## Setting the pressure to hit a target minimum direct gap for MgZnO2 (P3m1)

The minimum direct gap of MgZnO2 (P3m1) should come to 2.39 eV, within 0.01 eV. I searched for the pressure that does this, using r2SCAN in Quantum ESPRESSO. The structures were relaxed first, with PBEsol. These calculations used them as they were. The calculations can only be done at 0, 1.5, 3 and 6 GPa, so those are the values to pick from.

First I tried 0 GPa. The result was 2.33 eV. Since the first setting sits at the edge of the range and fell short, only one direction is open. I ran 1.5 GPa next. The result is 2.36 eV. From the last two runs, a linear estimate gives roughly 3.0 GPa. So I ran 3 GPa, the nearest setting. That gave 2.39 eV. This lies within the tolerance of the target. The search took three runs.